Our question is which of 12 crystals that contain chlorine has a density of 1.95 g/cm³, allowing a tolerance of 0.10 g/cm³. We calculate the density with PET-OMAD-S in UPET, one candidate after another. The table below gives the mean atomic mass of each candidate, a value we already know before the search begins.

| candidate | structure | mean atomic mass (u) |
|---|---|---|
| TaGeP2Cl | Ima2 | 70.20 |
| Ba4I7Cl | Pm | 122.76 |
| Cd4P6ICl | C2 | 66.49 |
| Cs2LiLaCl6 | Fm-3m | 62.44 |
| Rb2AgBiCl6 | Fm-3m | 70.05 |
| Rb2NbCl6 | Fm-3m | 52.95 |
| K5PS4Cl2 | Amm2 | 35.47 |
| KCl | rock salt | 37.27 |
| CsRbLi4Cl6 | C2/m | 38.24 |
| LaCN2Cl | P2_1/m | 42.88 |
| K2TiBr2Cl4 | Imm2 | 47.52 |
| Cs2Tl2BrCl5 | I4mm | 93.17 |

To choose among the candidates, we rely on earlier results for crystals that contain chlorine. In those, a higher mean atomic mass has mostly been accompanied by a higher density.

We begin with Cd4P6ICl, whose density comes out as 4.86 g/cm³. Since the result is too high, the next candidate should have a lower mean atomic mass. KCl, at 37.27 u, gives 2.04 g/cm³. This result, 2.04 g/cm³ for KCl, is close enough to 1.95 g/cm³, so the search is complete after two runs.